Calculations with PBE+D3(BJ) in VASP serve to determine the strain along [1-100] under uniaxial stress at which Hf3V2Se8S2 (P3m1) reaches a density of 6.761 g/cm³, within 0.005 g/cm³. The accessible settings are limited to 0, +0.8, +1.6 and +2.4 %, and no intermediate values can be run.

The search starts at 0 %, which gives 6.849 g/cm³. Because stretching a crystal usually lowers its density, a value that is too high indicates which side to search next. The choice is +0.8 %, giving 6.819 g/cm³.

From a linear estimate through the last two runs, the target lies near +2.35 %. The run at +2.4 %, the closest available, gives 6.758 g/cm³. Here the result falls within the tolerance, which concludes the search.